# Picking one of the crystals of space group I4/mmm by its minimum direct gap

The goal is to find which of 11 crystals of space group I4/mmm has a minimum direct gap of 5.19 eV, within 0.10 eV. The minimum direct gap is calculated with rev-vdW-DF2 in VASP 6.6.1, one candidate at a time. The following table gives the mean atomic mass of each candidate, which is already known.

| candidate | mean atomic mass (u) |
|---|---|
| InCl | 75.13 |
| Ca2SiO4 | 24.61 |
| LiI | 66.92 |
| Sc2SeO2 | 40.18 |
| LiCl | 21.20 |
| CaC2 | 21.37 |
| LiBr | 43.42 |
| SnF4 | 38.94 |
| PbF4 | 56.64 |
| Ba2SnO4 | 65.34 |
| LiF | 12.97 |

The choice of candidate follows earlier results. For crystals of space group I4/mmm, the minimum direct gap mostly falls as the mean atomic mass rises.

1. First, LiI is calculated. The result is 4.09 eV.
2. This is too low. The next choice is PbF4, which has a lower mean atomic mass of 56.64 u. Its result is 1.98 eV.
3. Against the rule of thumb, PbF4 moved the result away from the target. This shows that the mean atomic mass is not all that counts. The search is not finished yet. Since the value is too low, the search moves to a lower mean atomic mass. The next candidate is LiCl, with 21.20 u. It gives 5.70 eV.
4. I drew a straight line through the last two results. It meets the target at a mean atomic mass of roughly 26.06 u. Ca2SiO4 is nearest to this, with 24.61 u, and gives 5.13 eV.

The result lies within the tolerance. This crystal is the answer, found after four runs.